Matching a target mean nearest-neighbour distance within crystals that contain tantalum

Using PBEsol in VASP, we calculate the mean nearest-neighbour distance of 10 crystals that contain tantalum one by one until one reaches 2.1621 Å within 0.0300 Å.

The table lists the mean atomic mass of each candidate, which is already known.

```
candidate              mean atomic mass (u)
Ta2NbSiC2 (P-3m1)                      84.5
TaAlO4 (I4_1md)                        45.3
Ta3Nb3Pb2 (Pmm2)                      154.5
SrTaP2Cl (Ima2)                        73.2
TaPO (C2/m)                            76.0
TaNb2VN4 (P4/mmm)                      59.2
TaIrSi (half-Heusler)                 133.8
TaAgP2 (R-3m)                          87.7
TaAu3 (Fm-3m)                         193.0
TaWN2 (P-3m1)                          98.2
```

The choice follows a trend in earlier results for crystals that contain tantalum: a higher mean atomic mass usually comes with a larger mean nearest-neighbour distance.

We begin with Ta3Nb3Pb2, which gives 2.7031 Å. Since the value lies above the target, we choose a lower mean atomic mass and calculate SrTaP2Cl (73.2 u), which gives 2.4996 Å. The result exceeds the target. We therefore pick TaAlO4, whose mean atomic mass is lower at 45.3 u, and obtain 1.9084 Å. A linear estimate from the last two results suggests a mean atomic mass of about 57.3 u. Among those left, TaNb2VN4 is nearest, at 59.2 u. Its result is 2.1052 Å. After four runs, the search ends without a match. The results so far and the search rule place the mean atomic mass of the wanted crystal between 59.2 u and 73.2 u, yet none of the untried candidates falls in that range. The closest result belongs to TaNb2VN4, at 2.1052 Å.